Picking out a crystal of wanted electron affinity from films with (001) faces that contain chlorine

The goal is an electron affinity of 4.4 eV, within 0.1 eV, among 11 films with (001) faces that contain chlorine. Each candidate is calculated in turn, using PBEsol in VASP.

Below, each candidate is listed with its mean nearest-neighbour distance from earlier calculations.

| candidate | crystal structure | film | mean nearest-neighbour distance (Å) |
|---|---|---|---|
| InAgCl2(001) | – | 9 Å, Ag at the surface | 2.63 |
| AgCl(001) | rock salt | 13.6 Å | 2.70 |
| InAuCl2(001) | – | 9 Å, Au at the surface | 2.42 |
| Na5Br2Cl3(001) | C2/m | 12.8 Å | 2.76 |
| NaCl(001) | – | 14 Å, Na at the surface | 2.78 |
| Cs2NaAgCl4(001) | – | 11 Å, Na at the surface | 2.77 |
| NaAgCl2(001) | – | 11 Å, Na at the surface | 2.72 |
| CsAgCl2(001) | – | 11 Å, Ag at the surface | 2.74 |
| CdCl2(001) | Pnnm | 9.7 Å | 2.53 |
| CdBiS2Cl(001) | Pnma | 6.3 Å | 2.60 |
| K2Na3Cl5(001) | – | 14 Å, K at the surface | 2.80 |

For films with (001) faces that contain chlorine, earlier results mostly pair a larger mean nearest-neighbour distance with a smaller electron affinity. Candidates are picked with this in mind.

First up is Cs2NaAgCl4(001): 2.2 eV. With the result too low, we turn to CdBiS2Cl(001), which has a smaller mean nearest-neighbour distance (2.60 Å). Result: 4.4 eV. With this result, the crystal that was looked for is found after two runs.